## Which of the crystals that contain sodium reaches a target band gap

The question is which of 15 crystals that contain sodium has a band gap of 6.783 eV, to within 0.300 eV. We answer it with G0W0@PBE calculations in VASP 6.6.1, one candidate at a time. Before these calculations, the crystal structures are relaxed with PBE.

The table below lists the mean atomic mass of each candidate, which is known beforehand.

\begin{tabular}{lr}
\hline
candidate & mean atomic mass (u) \\
\hline
NaHO (P2\_1/m) & 13.3 \\
KNaTe (half-Heusler) & 63.2 \\
NaCaIn3P4 (P-43m) & 59.0 \\
NaClO4 (Cmcm) & 20.4 \\
Na2TaNbO6 (P4/mmm) & 41.6 \\
NaInTe2 (I4/mcm) & 98.3 \\
NaNbO2 (P6\_3/mmc) & 37.0 \\
Na2TiF6 (P-3m1) & 23.1 \\
NaAlGaAgO4 (P3m1) & 36.4 \\
NaLiBrCl (R3m) & 36.3 \\
NaHf2BiO6 (P4mm) & 68.5 \\
NaNbO3 (R3m) & 32.8 \\
NaAsF4 (R-3m) & 29.0 \\
NaBr (P6\_3/mmc) & 51.4 \\
Na4Au2SbAs (Amm2) & 85.3 \\
\hline
\end{tabular}

Among crystals that contain sodium, a higher mean atomic mass mostly goes with a smaller band gap in earlier results. We use this trend to choose the next candidate.

We start with NaInTe2, whose band gap comes out at 1.280 eV.

Since the result is too low, the next candidate has a lower mean atomic mass. For NaBr (51.4 u), we obtain 6.655 eV.

This meets the target: NaBr gives 6.655 eV, and the search takes two runs.